Finding the biaxial strain in the (001) plane that gives HfO2 (P4_2/nmc) a chosen mean nearest-neighbour distance

Calculations with PBEsol in GPAW 26.7.0 are used to answer one question: at which biaxial strain in the (001) plane does HfO2 (P4_2/nmc) reach a mean nearest-neighbour distance of 2.0386 Å, within 0.0020 Å? Only a fixed set of settings can be run: -3.6, -2.4, -1.2 and 0 %.

Our first run is at 0 %. It yields 2.0756 Å. Here the result is too high. Since stretching a crystal usually moves its atoms apart, we can tell where to look rather than guess. The next run uses -1.2 %, and it yields 2.0636 Å. From the last two points, a straight line predicts the target at roughly -3.7 %. At -3.6 %, the nearest available setting, we get 2.0381 Å. That is close enough to 2.0386 Å, and we can stop here.